The question is which of 13 crystals of space group Pmn2_1 has a density of states near the Fermi level of 0.318 states/eV per atom, within 0.007 states/eV per atom. It is answered by calculating the density of states near the Fermi level of the candidates one by one, with PBEsol in CP2K. For the relaxation of the crystal structures, which was done before these calculations, r2SCAN had been used.

The mean atomic mass of each candidate is already known and is listed in the following table.

| candidate | mean atomic mass (u) |
|---|---|
| Pt2SiGe | 123 |
| CoNiSi2 | 43 |
| CoPtSiGe | 89 |
| NiPdSiGe | 66 |
| PdPtSi2 | 89 |
| Ga2AsN | 57 |
| NiIrSi2 | 77 |
| PdPtSiGe | 101 |
| GaNiPdAs | 77 |
| PtIrGe2 | 133 |
| NiPdSi2 | 55 |
| NiPtSi2 | 77 |
| TiNiSi2 | 41 |

Among crystals of space group Pmn2_1, a higher mean atomic mass has mostly been found together with a lower density of states near the Fermi level in earlier results. The search is guided by this rule.

First, PdPtSiGe is calculated, and a value of 0.259 states/eV per atom is found. This result is too low, so a crystal with a lower mean atomic mass is chosen next: GaNiPdAs, whose mean atomic mass is 77 u. It gives 0.321 states/eV per atom. The target, 0.318 states/eV per atom, is met within the tolerance, so the search ends with this crystal after two runs.